Search over biaxial strain in the (10-10) plane for a target volume per atom in Zn5TeSe2S2 (R3m)

Sought here is the biaxial strain in the (10-10) plane at which Zn5TeSe2S2 (R3m) attains a volume per atom of 23.787 Å³, within 0.040 Å³, as calculated with PBE in VASP 6.6.1. Calculations can only be run at 0, +0.8, +1.6 and +2.4 %.

At +2.4 %, the first run gives 24.034 Å³. It is known that stretching a crystal usually gives it more volume. As the current value is too high, the next setting is +1.6 %, and it gives 23.797 Å³. With this, the search is complete after two runs.